I searched 13 films that contain tellurium for one with an electron affinity of 3.827 eV, allowing 0.030 eV either way. The electron affinity of each candidate came from a separate LDA calculation in SIESTA 5.4.2. For the crystal structures, a relaxation with another method, PBEsol, was done first. Earlier calculations give the band gap for every candidate, listed here:

\begin{tabular}{lrrr}
\hline
candidate & crystal structure & film & band gap (eV) \\
\hline
BeTe(110) & zinc blende & 11.9 Å & 1.720 \\
Hg4TeSeS2(010) & Cm & 6.5 Å & 1.139 \\
Hg3Te2Se(11-20) & P3m1 & 9.0 Å & 0.870 \\
Pb2TeS(11-20) & R-3m & 8.7 Å & 1.011 \\
Mg4TeSe3(010) & Cm & 6.5 Å & 2.673 \\
Cd3HgTe4(010) & Cm & 6.9 Å & 1.791 \\
YAgTe2(100) & P-42\_1m & 6.9 Å & 1.348 \\
PbTe(001) & rock salt & 16.1 Å & 0.790 \\
Mg5Zn10Te9Se6(100) & – & 11 Å, Se at the surface & 1.653 \\
Al2TeC(11-20) & R3m & 10.8 Å & 0.518 \\
YCuTe2(11-20) & P3m1 & 4.3 Å & 1.495 \\
Zn4TeSe2S(11-20) & P3m1 & 4.0 Å & 3.208 \\
MgCd3Te4(11-20) & R3m & 9.2 Å & 1.747 \\
\hline
\end{tabular}

Among films that contain tellurium, a larger band gap has mostly gone with a smaller electron affinity in earlier results. I used that to guide the choice. I started with Cd3HgTe4(010), which gives 3.709 eV. The value is too low. Going to a smaller band gap leads to YCuTe2(11-20) at 1.495 eV, which gives 3.601 eV. The rule of thumb did not hold for YCuTe2(11-20), whose value moved away from the target. The band gap is only part of the picture, and the search goes on. Since the value falls short, the next candidate is Pb2TeS(11-20), whose band gap of 1.011 eV is smaller. The result is 3.829 eV. This is close enough to the target of 3.827 eV, so the search ends here, after three runs.